Single layers: looking for a suitable electron affinity

The question was which of 9 single layers has an electron affinity of 3.69 eV, to within 0.07 eV. I calculated the electron affinity for one candidate at a time with r2SCAN+rVV10 in VASP. For the geometries, I used structures that had been relaxed with PBEsol beforehand. The table below gives the band gap for each candidate, taken from earlier calculations.

| candidate | band gap (eV) |
|---|---|
| CdCl2 | 4.75 |
| PbO | 3.04 |
| Bi3SbTe6 | 1.14 |
| BiAsN2F2 | 2.81 |
| SnSe2 | 1.07 |
| CdBr2 | 4.03 |
| CdI2 | 2.94 |
| InTe | 1.58 |
| BiSbS3 | 0.98 |

I chose candidates with one trend in mind: in earlier results for single layers, those with a larger band gap tend to have a smaller electron affinity. The first candidate was Bi3SbTe6, with an electron affinity of 4.27 eV. Being above the target, this pointed towards a larger band gap, so I took InTe next, with a band gap of 1.58 eV, and got 3.65 eV. So this is the crystal in question, and the search ended after two runs.